This search looks for the share of Se replaced by Te at which the mean nearest-neighbour distance of Pb2SeS (single layer) comes to 2.749 Å, to within 0.004 Å. r2SCAN calculations, run in VASP. We can compute at 0, 25, 50, 75 and 100 %, and at no setting in between.

First run at 75 % gives 2.784 Å.

Result too high, direction unknown. At 50 %: 2.766 Å.

Straight-line estimate: 26 %. Next run at 25 %, the nearest available, returns 2.748 Å.

This is within tolerance of the target, so the search ends.

Runs so far, in the order they were carried out:

```
share replaced (%)  mean nearest-neighbour distance (Å)
75                                                2.784
50                                                2.766
25                                                2.748
```